## Locating the share of S replaced by Se that yields a desired lattice parameter a for LaS (rock salt)

The aim is a lattice parameter a of 6.05 Å (tolerance 0.01 Å) for LaS (rock salt), to be reached by varying the share of S replaced by Se. Calculations use r2SCAN in VASP. Runs can be carried out only at 0, 25, 50, 75 and 100 %, with no intermediate settings.

The first run, at 100 %, gives 6.10 Å. The first run used a setting at one end of the available range and gave a value above the target, so only settings on one side remain. The next run, at 50 %, gives 6.00 Å. A linear estimate from the last two points places the target near 75 %. We run the closest setting, 75 %, and obtain 6.05 Å. The search is complete after three runs, since this value matches the target within the tolerance.